For V3Si (Pm-3n), we seek the share of V replaced by Cr that brings the volume per atom to 12.337 Å³, allowing a deviation of 0.070 Å³. The values come from CP2K 2026.2 calculations with PBEsol. Calculations are available at 0, 16.7, 50, 83.3 and 100 % and at no other settings.

The first run, at 0 %, gives 12.620 Å³. The first run was placed at one end of the range of settings, and its result came out too high. Only settings on one side are left to try, so the search moves to 16.7 %, which gives 12.331 Å³. This meets the target: at 16.7 %, the value is 12.331 Å³, after two runs in total. Exactly 12.337 Å³ would, by interpolation, correspond to roughly 16.4 %.